### Selecting from crystals that contain strontium by band gap

The question is which of 11 crystals that contain strontium has a band gap of 1.47 eV, within 0.10 eV. The band gap is calculated for one candidate at a time with RPBE in GPAW. Structural relaxation had been performed separately, with r2SCAN, before the values reported here were computed. The table below gives the known mean atomic mass of every candidate.

```
candidate                  mean atomic mass (u)
Rb2Sr8Si3S5 (Fmm2)                           62
Sr2CdSi2O7 (P-42_1m)                         38
Sr2TiO4 (I4/mmm)                             41
Sr2HfPbO6 (Fm-3m)                            66
SrZn2Sb2 (P-3m1)                             92
Sr4MgCdSi4O14 (P-4)                          34
SrSnO3 (cubic perovskite)                    51
SrBiSb (P4/nmm)                             139
Sr2MgTeO6 (Fm-3m)                            42
Sr2BiSb2P (Imma)                            110
Sr2In2O5 (Ima2)                              54
```

In earlier results for crystals that contain strontium, the mean atomic masses and band gaps mostly move in opposite directions: a higher mean atomic mass goes with a smaller band gap. The search draws on this.

Beginning with Sr2TiO4, the calculation yields a band gap of 2.09 eV.

The result lies above the target. Moving to a higher mean atomic mass, the next candidate is Sr2In2O5 (54 u), which gives 1.14 eV.

A straight line through the last two results puts the target at a mean atomic mass of about 49 u. Of the remaining candidates, SrSnO3 comes closest (51 u), and it gives 1.51 eV.

With this result inside the tolerance, the search identifies this crystal as the one sought.